This search looks for the biaxial strain in the (001) plane at which the strain normal to the plane of Fe3Ni2 (P4/mmm) hits 2.3 % to within 0.2 %, using PBE as implemented in VASP 6.6.1. Only -2.4, -1.2, +1.2 and +2.4 % are available as settings for a run.

Our first setting is −1.2 %. It gives 1.2 %. The current result is too low. It helps to recall that a crystal that is stretched in a plane usually gets thinner across it. Following that, we moved to −2.4 %, with a result of 2.3 %. This is within the tolerance, and the search is complete after two runs.